Among 9 crystals that contain chromium, we search for one whose density is 5.298 g/cm³ within 0.200 g/cm³. The candidates are calculated one by one with PBEsol, using VASP 6.6.1.

Below are the candidates together with their known mean atomic mass.

| candidate | structure | mean atomic mass (u) |
|---|---|---|
| CrBeN2 | P6_3/mmc | 22.26 |
| NbCrMoN3 | Imm2 | 47.15 |
| Cr2Mo4CN5 | P3m1 | 47.49 |
| CrPb2 | P6_422 | 155.47 |
| CrFeB2 | Pmc2_1 | 32.37 |
| CrBC | P-6m2 | 24.94 |
| MnCrCoRh | P4/nmm | 67.19 |
| CrGeTeSe | R3m | 82.80 |
| Cr3Pt | P6_3/mmc | 87.77 |

Earlier results for crystals that contain chromium show that those with a higher mean atomic mass mostly also have a higher density. We used this to guide the choice of candidates.

We start with Cr3Pt, which gives 11.849 g/cm³. Too high, so we move to a lower mean atomic mass. The candidate CrBeN2 has 22.26 u and gives 5.275 g/cm³. This crystal is the one the search was after. Finding it took two runs in total.